**Crystals that contain tin: selection by bulk modulus**

The bulk modulus of 10 crystals that contain tin is calculated one by one with PBEsol (GPAW) until one reaches 33.6 GPa within 3.0 GPa. From earlier calculations, volume per atom is already available for each candidate:

| candidate | volume per atom (Å³) |
|---|---|
| NaSnN (P6_3mc) | 17.2 |
| MgSn2Br6 (P-31m) | 30.6 |
| Si2GeSnC2 (Imm2) | 14.7 |
| Al3Sn (P6_3/mmc) | 19.0 |
| SiGeSn2O8 (I-4) | 10.1 |
| Si3Ge4Sn (P-43m) | 23.0 |
| MgSnAsP (I2_12_12_1) | 26.1 |
| Sc3SnC (Pm-3m) | 18.0 |
| Si4GeSnC2 (I-4) | 15.8 |
| GeSnTe2 (P4/mmm) | 28.3 |

Guide for the search: in earlier results for crystals that contain tin, bulk modulus mostly falls as volume per atom rises, a larger volume per atom going with a lower bulk modulus. Si4GeSnC2 first. Result 122.7 GPa. Too high, so the search moves to a larger volume per atom. GeSnTe2, with 28.3 Å³, gives 52.1 GPa. Above target, so larger volume per atom next: MgSn2Br6, volume per atom 30.6 Å³, gives 33.2 GPa. This crystal fits. No further candidates checked.